### Search over pressure for a chosen mean nearest-neighbour distance of NiSi2 (fluorite)

Target: a mean nearest-neighbour distance of 2.3155 Å for NiSi2 (fluorite), within 0.0030 Å. Calculations with PBE in CP2K search over pressure. Available settings for runs: 0, 4, 8, 12 and 16 GPa, and none in between.

A first calculation at 0 GPa yields 2.3562 Å.

The current value is too high. As pressure usually brings the atoms closer together, the search steps to 8 GPa and obtains 2.3172 Å. This is within tolerance of the target, 2.3155 Å, and the search ends after two runs.